The in-plane stress of Hf2TeSe2S (P3m1) as a function of biaxial strain in the (0001) plane: locating a target value

For Hf2TeSe2S (P3m1), we look for the biaxial strain in the (0001) plane that gives an in-plane stress of 1.4 GPa, accepting a deviation of 0.3 GPa. The runs are done with GPAW at the PBE+D3(BJ) level. In this protocol, the allowed settings are fixed to -2.4, -1.2, +1.2 and +2.4 %. Intermediate settings cannot be run.

At -1.2 %, the first calculation gives -1.7 GPa. Known from physics: more stretching needs more tensile stress. With the current value too low, the search moves to +2.4 % and obtains 2.4 GPa.

A straight line through the last two runs reaches the target at about +1.5 %. The nearest available setting is +1.2 %, which gives 1.3 GPa. Since this value is within the tolerance, we stop here, after three runs.